### Finding the pressure that gives Si3Ge5 (P3m1) its target change in volume per atom

The question for Si3Ge5 (P3m1) is at which pressure its change in volume per atom reaches -0.7 %, within 0.1 %. We answer it with PBE calculations in GPAW. The choice is restricted to the settings we can actually run, which are 0.5, 1, 1.5 and 2 GPa.

Our first run is at 2 GPa. It comes out at -2.6 %.

The starting run used an end-of-range setting, and the result undershot. Only one side is left to try, so 1.5 GPa comes next, with a result of -2.0 %.

The straight line through the two most recent runs hits the target around 0.42 GPa. At 0.5 GPa, the nearest available setting, we get -0.7 %.

That result is within the tolerance, which wraps up the search after three runs.

The table below lists every run from this memo in the order it was carried out.

```
pressure (GPa)  change in volume (%)
2                               -2.6
1.5                             -2.0
0.5                             -0.7
```